What we want is the biaxial strain in the (001) plane at which BaNi3O4 (Cmmm) has a volume per atom of 14.223 Å³, give or take 0.030 Å³. To find it, we run r2SCAN calculations in the unnamed plane-wave code. Before guessing, remember that the setting can only be -4.5, -3, -1.5 and 0 %, because those are the runs we are able to do.

The first run, at 0 %, gives 14.615 Å³. With the value too high, and given that stretching a crystal usually gives it more volume, the next setting to try is −1.5 %. It gives 14.428 Å³. Drawing a straight line through these two points, the target falls at roughly −3.1 %. We go to −3 %, the closest setting we can use, and get 14.232 Å³. Here the result is inside the tolerance, and the search is done after three runs.

Now lining up the runs in the order they were made gives the following table.

```
strain (%),volume per atom (Å³)
0,14.615
-1.5,14.428
-3,14.232
```